The aim is to identify which of 10 crystals of three elements has a band gap of 1.258 eV within 0.050 eV. Candidates are calculated one after another with PW91 in GPAW. These calculations were performed on structures that had already been relaxed at the PBEsol level. The candidates are listed below together with their mean atomic mass, which is known beforehand.

```
candidate          mean atomic mass (u)
Ni3PdGe4 (Pm)                     71.63
Cs2TeI6 (Fm-3m)                  128.31
La2CuO4 (I4/mmm)                  57.91
AlBiO4 (P3_221)                   49.99
BaMg2Sb2 (P4/nmm)                 85.89
MgZn3O4 (Cm)                      35.56
LiBiO3 (R-3c)                     52.78
Hf2Ta3C5 (Cm)                     95.99
Au6GeSn (Pmm2)                   171.64
MgZr2O5 (Cmcm)                    35.84
```

Candidates are selected using a trend found in earlier results for crystals of three elements: those with a higher mean atomic mass mostly have a smaller band gap. The search starts with Ni3PdGe4, which gives 0.000 eV. This result is below the target, so a crystal with a lower mean atomic mass is taken next: MgZn3O4, whose mean atomic mass is 35.56 u. It gives 1.370 eV. A linear estimate from the last two results places the target near a mean atomic mass of 38.51 u. The closest remaining candidate is MgZr2O5, at 35.84 u, which yields 4.218 eV. Contrary to expectation, MgZr2O5 gives a value further from the target. This indicates that the mean atomic mass is not all that counts, and further candidates are considered. A higher mean atomic mass is sought in the next candidate because the last result lies above the target. This leads to La2CuO4, with 57.91 u, which gives 0.000 eV. From the last two results, a linear estimate points to a mean atomic mass of roughly 51.33 u. Among those left, AlBiO4 is closest with 49.99 u. It returns 1.292 eV. The search ends here, since this crystal reaches the target of 1.258 eV within the tolerance after five runs.